**Finding the biaxial strain in the (111) plane at which TiC (rock salt) reaches a target density**

The density of TiC (rock salt) is to reach 4.82 g/cm³, within 0.01 g/cm³, by a suitable choice of biaxial strain in the (111) plane. Calculations with PBEsol in VASP 6.6.1 find it. We may compute the crystal at 0, +1, +2 and +3 % and at no other setting.

The first run, at 0 %, gives 5.02 g/cm³. Because stretching a crystal usually lowers its density, a result that is too high calls for +2 % next. It gives 4.89 g/cm³. The last two runs, joined by a straight line, meet the target at about +3.1 %. At +3 %, the nearest setting, the result is 4.82 g/cm³. This matches 4.82 g/cm³ within the tolerance, which ends the search.